Searching over the biaxial strain in the (0001) plane to reach a target minimum direct gap for MgZnTe2 (P3m1)

The task was to find the biaxial strain in the (0001) plane that brought the minimum direct gap of MgZnTe2 (P3m1) to 1.15 eV, within 0.01 eV. Each run was a WC calculation done in FLEUR. All structures had been relaxed with PBE before we ran the calculations described here. We restricted ourselves to -1, 0, +1 and +2 %, because no calculations could be carried out at any other setting.

We began with a run at 0 %, which gave 1.11 eV. The value was below the target, but a single run did not show the direction to move in. We tried -1 % next and got 1.15 eV. The value lay within the tolerance, and the search was complete after two runs.